For 12 crystals that contain antimony, the question is which one has a minimum direct gap of 0.6 eV within 0.1 eV. Runs use HSE06 with VASP 6.6.1, one crystal at a time. All crystal structures are those relaxed with PBEsol before the present runs. For every candidate the mean atomic mass is available beforehand:

| candidate | structure | mean atomic mass (u) |
|---|---|---|
| B2SbP | P-4m2 | 43.6 |
| Al6Sb5As | Pm | 70.5 |
| Ga6SbAs3P2 | Cm | 68.9 |
| Al2InSb2As | Imm2 | 81.2 |
| Al3InSb4 | Amm2 | 85.4 |
| Al4SbAs2P | Cm | 51.3 |
| CdSnSbP | R3m | 96.0 |
| Ga2InSbAs2 | I-4m2 | 87.6 |
| In4Sb3P | P-43m | 106.9 |
| Ga4Sb2AsP | Cm | 78.5 |
| TaSbO5 | Pmmm | 54.7 |
| CuSbSe2O8 | Pm | 39.3 |

The candidates are crystals that contain antimony. Earlier results for crystals that contain antimony indicate that a higher mean atomic mass mostly comes with a smaller minimum direct gap, and this guides which candidate is tried.

The first candidate is CuSbSe2O8, with a minimum direct gap of 1.4 eV.

The next candidate, Ga6SbAs3P2, has a higher mean atomic mass of 68.9 u and gives 1.2 eV.

Above target, so a higher mean atomic mass is needed. Ga2InSbAs2, at 87.6 u, gives 0.5 eV.

This crystal is the one sought, and the search ends after three runs.